Among 14 crystals that contain indium, we seek one whose formation energy is -0.1846 eV/atom, to within 0.0300 eV/atom. Each candidate is calculated in turn with LDA, using SIESTA.

We have at our disposal the mean atomic mass of each candidate, listed in the table below.

```
candidate    structure  mean atomic mass (u)
In4GeSb2Te       I-42m                 112.9
In3CoAu           P3m1                 120.1
In8TeSe4S3        P3m1                  91.1
InCoAgPd3         P3m1                 100.1
ScInBN3           P3m1                  35.4
Al4InSb5            Cm                  83.2
Ga2In3AsN4        Imm2                  61.5
InP           wurtzite                  72.9
GaInS2          P6_3mc                  62.2
InCoCuAu         F-43m                 108.6
InAgS2           I-42d                  71.7
YIn3O6              R3                  52.9
Al3Ga2InSb6         Pm                  88.8
AlInAs2          P-4m2                  72.9
```

For crystals that contain indium, earlier results indicate that the formation energy is mostly higher where the mean atomic mass is higher. The choice of candidate is guided accordingly.

The search starts at Ga2In3AsN4, whose calculated formation energy is -0.3744 eV/atom.

The value lies below the target, which points to a crystal with a higher mean atomic mass. For InAgS2, with 71.7 u, the result is -0.5488 eV/atom.

For InAgS2, the value moved away from the target rather than toward it. The mean atomic mass is therefore not the only factor, and the search goes on. As the result is too low, we proceed to Al3Ga2InSb6, whose mean atomic mass of 88.8 u is higher. The calculation gives -0.1344 eV/atom.

Joining the last two results by a straight line, we expect the target at a mean atomic mass of roughly 86.7 u. Among the candidates left, Al4InSb5 (83.2 u) is nearest, and its result is -0.1407 eV/atom.

Too high a value calls for a lower mean atomic mass. The next candidate is InP, at 72.9 u, and it yields -0.1990 eV/atom.

The value is within the tolerance of the target, and this crystal is the one sought.